The aim is to find the thickness of a film with (110) faces at which Li3ICl2 (I4/mmm) has an ionisation energy of 7.45 eV, within 0.03 eV. The runs were made with PBE0@PBE in GPAW. All structures used here had first been relaxed with r2SCAN. Calculations can be run only at the settings 5.5, 8.2, 11 and 13.7 Å, so the answer has to be taken from among these values.

Starting at 13.7 Å, the calculation gives 7.30 eV. The first run used a setting at one end of the available range, and its result was too low. Only settings on one side of it remain, so the next run uses 11 Å, which gives 7.44 eV. The target, 7.45 eV, is reached within the tolerance, so the search ends.